The following question is considered: which of 13 crystals that contain indium has a band gap of 1.7 eV, within 0.1 eV? The band gap is obtained with mBJ in VASP 6.6.1, one candidate after another. Prior to these calculations, the structures had been relaxed with PBE.

Values of the mean atomic mass, known beforehand for every candidate, are collected in the following table.

| candidate | mean atomic mass (u) |
|---|---|
| YInBN3 (I4mm) | 43 |
| AlGaIn2O6 (R3) | 42 |
| In2Si2O7 (C2/m) | 36 |
| AlGaIn2N4 (I-42m) | 48 |
| ScAlIn2N4 (I-42m) | 45 |
| LiMg6InO8 (P4/mmm) | 25 |
| GaInTe2 (I222) | 110 |
| AlGaInN3 (Cm) | 42 |
| GaInSb2 (R3m) | 107 |
| GaInCu2Se4 (I-4) | 78 |
| Sc7InN8 (P2/m) | 34 |
| InTe (I4/mcm) | 121 |
| Sc5InN6 (Cmmm) | 35 |

The selection makes use of the observation, from earlier results for crystals that contain indium, that a higher mean atomic mass is mostly accompanied by a smaller band gap.

As the first candidate, InTe is taken. Its band gap comes out as 0.2 eV. A crystal with a lower mean atomic mass is needed because the last value is too low. The choice falls on GaInCu2Se4 (mean atomic mass 78 u), which gives 0.5 eV. To raise the result, a crystal with a lower mean atomic mass is required, and AlGaIn2N4, with 48 u, is selected. It gives 1.7 eV. With this, the crystal that was sought has been found.